A value of the pressure is sought for which LuPb2AsO6 (P4/mmm) has a lattice parameter a of 3.98 Å, within 0.01 Å. The lattice parameter a is calculated with PBEsol using VASP. Runs are limited to the following settings: 0, 5, 10, 15 and 20 GPa.

The first run, at 0 GPa, gives 4.14 Å. A value that is too high has been obtained up to this point. Given that pressure usually shortens the lattice parameters, the next run is made at 10 GPa. The result is 4.05 Å.

A linear estimate from the last two results places the target near 17.8 GPa. The closest setting available is 20 GPa, which yields 3.98 Å. The tolerance is met, and no further runs are needed. In all, three runs were made.